For AlGaIn2Se6 (R3) I look for the share of Se replaced by S that brings the formation energy to −0.69 eV/atom within 0.01 eV/atom. The runs are r2SCAN calculations done in the unnamed code. The available settings are limited to 0, 33.3, 50, 83.3 and 100 %. No other settings can be run.

The first run, at 83.3 %, gives −0.81 eV/atom. This lies too low, but from one point I cannot tell which way the setting should move. A second run at 100 % gives −0.85 eV/atom. A linear estimate from the last two runs puts the target near 33 %. I run at 33.3 %, the closest available setting, and get −0.72 eV/atom. The last step went the right way but not far enough, so I go on to 0 %. It gives −0.67 eV/atom. The target of −0.69 eV/atom lies between the results for 0 % and 33.3 %, which are neighbouring settings, but neither result is within the tolerance. The closest is 0 %, with −0.67 eV/atom. A straight line between the two results reaches the target at about 13 %.